The aim is to find, among 11 crystals that contain arsenic, one with a density of 7.8 g/cm³, within 0.3 g/cm³. Candidates are calculated one after another with PBE in the unnamed code.

The candidates and their known mean atomic masses are as follows.

<table>
<tr><th>candidate</th><th>structure</th><th>mean atomic mass (u)</th></tr>
<tr><td>Au3As</td><td>Fm-3m</td><td>166.46</td></tr>
<tr><td>GaAs</td><td>WC type</td><td>72.32</td></tr>
<tr><td>B3As2</td><td>R-3m</td><td>36.45</td></tr>
<tr><td>Al3InAs4</td><td>P-4m2</td><td>61.93</td></tr>
<tr><td>InAs2</td><td>R-3m</td><td>88.22</td></tr>
<tr><td>Ca3As</td><td>P6/mmm</td><td>48.79</td></tr>
<tr><td>KAs2</td><td>Immm</td><td>62.98</td></tr>
<tr><td>PtAs3</td><td>Cu3Au type</td><td>104.96</td></tr>
<tr><td>Ga4AsP3</td><td>P-4m2</td><td>55.84</td></tr>
<tr><td>Al3As</td><td>I4/mmm</td><td>38.97</td></tr>
<tr><td>As3O2</td><td>Cmmm</td><td>51.35</td></tr>
</table>

Earlier results for crystals that contain arsenic show that those with a higher mean atomic mass mostly have a higher density. This guides the choice of the next candidate.

For a start, Ga4AsP3 is taken. Its density is 4.3 g/cm³.

The result is below the target. A crystal with a higher mean atomic mass is next, InAs2 at 88.22 u, and it gives 5.7 g/cm³.

Since the value is too low, PtAs3 is chosen next for its higher mean atomic mass, 104.96 u. It gives 9.8 g/cm³.

No match was found. Judging by the results so far and the rule behind the search, the mean atomic mass of the wanted crystal should lie between 88.22 u and 104.96 u. No candidate left to try has a mean atomic mass in that interval. The closest was PtAs3, at 9.8 g/cm³.